The question is at which biaxial strain in the (001) plane the volume per atom of Al2RhIr (P4/mmm) reaches 13.168 Å³, within 0.020 Å³. We answer it with LDA calculations in GPAW. We can only run the calculation at a fixed set of settings, namely -1, 0, +1 and +2 %.

At 0 %, the first calculation comes out at 13.017 Å³. The value so far is too low. We know that stretching a crystal usually gives it more volume, so the next setting should lie on the side that corrects this. That points to +1 %, which gives 13.160 Å³. This is close enough to the target of 13.168 Å³, and we can stop.